On the share of Cl replaced by H required for a given volume per atom of NaCl (rock salt)

This section seeks the share of Cl replaced by H that brings the volume per atom of NaCl (rock salt) to 22.2 Å³ within 0.4 Å³, using a series of PET-OMAD-S calculations in UPET. The set of settings at which calculations were possible is limited to 0, 25, 50, 75 and 100 %.

At 75 %, the initial run yields 17.4 Å³. This falls below the target. A second calculation, at 50 %, is needed to determine the direction of change, and it gives 19.4 Å³. The last two results, joined by a straight line, indicate a setting of about 15 %. The next run uses the closest available value, 25 %, and gives 20.9 Å³. A straight line through the last two results reaches the target at about 3 %. The nearest available setting is 0 %, which gives 22.1 Å³. This value meets the target of 22.2 Å³ within the tolerance, so no further runs are required.